# Mean nearest-neighbour distance of InTe (rock salt) as a function of pressure

Target: mean nearest-neighbour distance of InTe (rock salt) equal to 3.059 Å (tolerance 0.004 Å). Varied: pressure. Method: PBEsol, VASP. Runs exist for 0, 1, 2 and 4 GPa only. Other settings are not covered.

Starting value: 3.081 Å at 0 GPa. 1 GPa is chosen next. The value so far is too high, and pressure usually brings the atoms closer together. The run with 1 GPa gives 3.060 Å. This value meets the target within the tolerance, and the search is finished after two runs.